For Rb2S3 (Cmc2_1), the aim is a mean nearest-neighbour distance of 2.522 Å, within 0.003 Å. The question is what thickness of a film with (100) faces gets there, and PBE calculations in Quantum ESPRESSO answer it. Runs are possible at 3.8, 7.6, 11.3 and 15.1 Å, and at no other settings.

The first run, at 7.6 Å, gives 2.566 Å. That is too high, and one run does not show which way to go, so a second run is made at 11.3 Å. It gives 2.575 Å. Wrong direction, then. Trying 3.8 Å, on the other side, gives 2.521 Å. With that, the target of 2.522 Å is met within the tolerance after three runs.

The table below lists every run described above, in the order in which it was made.

```
thickness (Å)  mean nearest-neighbour distance (Å)
7.6                                          2.566
11.3                                         2.575
3.8                                          2.521
```